Using r2SCAN in GPAW, we look for the biaxial strain in the (001) plane at which Al2WMo (C2/m) has a mean nearest-neighbour distance of 2.6653 Å, give or take 0.0020 Å. The workflow can run calculations only at -2, -1, 0, +1 and +2 %.

The first run, at -1 %, gives 2.6801 Å. So far the result is too high, and stretching a crystal usually moves its atoms apart. The search therefore moves to -2 %, on the side that corrects this, and obtains 2.6645 Å. With that, the target is reached within the tolerance and the workflow stops. Interpolating between the runs, the value would be exactly 2.6653 Å at about -1.95 %.